### ZrHf2SiSe8 (Amm2): determination of the pressure required for a specified lattice parameter c

The task is to find the pressure at which the lattice parameter c of ZrHf2SiSe8 (Amm2) reaches 15.05 Å, to within 0.03 Å. Calculations with PBE+D3(BJ) in VASP are used to answer it. For this study, calculations are possible at 0, 0.5, 1 and 1.5 GPa and at no other setting.

The initial run was made at 0 GPa and gave 15.29 Å. The result stands too high, and pressure usually shortens the lattice parameters. On that basis 0.5 GPa is chosen next and gives 15.06 Å. That is within tolerance. The required setting is 0.5 GPa, giving 15.06 Å against a target of 15.05 Å, found in two runs.